The aim is to find, among 11 crystals of three elements, a crystal whose band gap is 4.506 eV to within 0.200 eV. Each candidate is calculated in turn with RPBE using SIESTA 5.4.2.

The table below lists the mean nearest-neighbour distance for each candidate, taken from earlier calculations.

| candidate | structure | mean nearest-neighbour distance (Å) |
|---|---|---|
| KTaO3 | R-3 | 2.10 |
| AlSbP2 | P-4m2 | 2.50 |
| Al2CoRh | P4/mmm | 2.56 |
| HfTiO4 | C2/m | 1.99 |
| CuAg2Bi | P3m1 | 2.84 |
| HfMoO5 | Pm | 1.90 |
| Hf2Ti3O10 | R-3m | 2.10 |
| Si3GeO8 | C2 | 1.66 |
| Mg3ZnO4 | P4/mmm | 2.15 |
| ZrW2Mo | P2/m | 2.78 |
| V2SiGe3 | Amm2 | 2.65 |

Among crystals of three elements, earlier results indicate that a larger mean nearest-neighbour distance usually goes with a smaller band gap. That trend is used to guide the search. The first candidate is HfTiO4, and its band gap comes out at 2.691 eV. Being too low, this calls for a candidate with a mean nearest-neighbour distance that is smaller. Si3GeO8, at 1.66 Å, gives 4.462 eV. This is the crystal we were looking for, so the search stops here.